Here the task is to find, among 14 crystals that contain titanium, a crystal with a volume per atom of 13.812 Å³, within 0.500 Å³. The volume per atom is calculated in VASP with r2SCAN, candidate by candidate. For all candidates, the mean atomic mass is known beforehand. It is listed below.

| candidate | structure | mean atomic mass (u) |
|---|---|---|
| Ti2GeO6 | C222 | 29.37 |
| ZrHfTiSiSe8 | I-4 | 81.45 |
| TiNb2CN2 | I4/mmm | 45.62 |
| TiSiN2O | Cc | 23.99 |
| TiNbWC3 | P3m1 | 60.11 |
| Ti2CO2 | I-4m2 | 27.95 |
| Ti3O5 | C2/m | 27.95 |
| Ti3TaGe2 | I4mm | 78.30 |
| Ti2Al3Cu | Cm | 40.04 |
| TiGaAu2 | Heusler | 127.88 |
| TiAl2Ru | F-43m | 50.73 |
| Ti2SiGe | P2_1/c | 49.11 |
| Ti2CuRu | P4/mmm | 65.09 |
| TiSn3Te2Se2S4 | C2/m | 78.78 |

For crystals that contain titanium, previous results indicate that the volume per atom is mostly larger where the mean atomic mass is higher. The search uses this to select candidates.

The first candidate is Ti2GeO6, whose volume per atom comes out as 18.982 Å³. The value exceeds the target, so the search moves to a lower mean atomic mass, taking TiSiN2O (23.99 u). Its result is 14.080 Å³. The value matches 13.812 Å³ within the tolerance, so this is the crystal sought.